At which strain along [010] under uniaxial stress does the density of TiGe2 (Fddd) reach 6.66 g/cm³, within 0.02 g/cm³? Calculations with r2SCAN in VASP answer this. Each candidate setting must come from this list: -3, -1.5, 0, +1.5 and +3 %.

Starting at +3 %, we get 6.59 g/cm³. The value so far is too low. Since stretching a crystal usually lowers its density, the next run moves to +1.5 %, which gives 6.67 g/cm³. This one is within the tolerance, and the search finishes.